**Matching a wanted minimum direct gap within films that contain boron**

Which of 14 films that contain boron has a minimum direct gap of 1.055 eV, within 0.100 eV? Candidates are calculated one at a time, using PBE in VASP 6.6.1.

Earlier calculations give the mean nearest-neighbour distance of each candidate:

```
candidate           crystal structure                    film  mean nearest-neighbour distance (Å)
B2PN(11-20)                       R3m                   8.7 Å                               1.6374
AlBN2(010)                         Cm                   8.2 Å                               1.5715
AlB2N3(100)                      Imm2                   4.1 Å                               1.5530
Al5B5P2N8(11-20)                    –   7 Å, P at the surface                               1.6526
B2SbAs(11-20)                     R3m                   3.6 Å                               2.0464
AlB2SbP2(11-20)                  P3m1                   3.6 Å                               1.9991
InB2Sb3(100)                     Imm2                   7.9 Å                               2.3730
LiBO2(110)                      I-42d                   8.9 Å                               1.5621
B3AsN2(100)                      Imm2                   7.1 Å                               1.6275
Al5B5Sb2N8(11-20)                   –  7 Å, Sb at the surface                               1.6871
LaBO3(010)                     P2_1/m                   5.1 Å                               1.5667
InBP2(11-20)                     P3m1                   3.7 Å                               2.0408
BP(110)                   zinc blende                  11.3 Å                               1.9384
Al2GaB3P3N3(10-10)               P31m                  14.3 Å                               1.7422
```

The choice is guided by earlier results for films that contain boron. There, a larger mean nearest-neighbour distance usually means a smaller minimum direct gap. First up: InB2Sb3(100), with a calculated minimum direct gap of 0.278 eV. Too low. InBP2(11-20), with a smaller mean nearest-neighbour distance of 2.0408 Å, comes next. It yields 0.904 eV. A straight line through the last two results puts the target at a mean nearest-neighbour distance of about 1.9607 Å. Of the remaining candidates, BP(110) comes nearest, at 1.9384 Å. It gives 1.121 eV. This crystal meets the target of 1.055 eV. The search stops.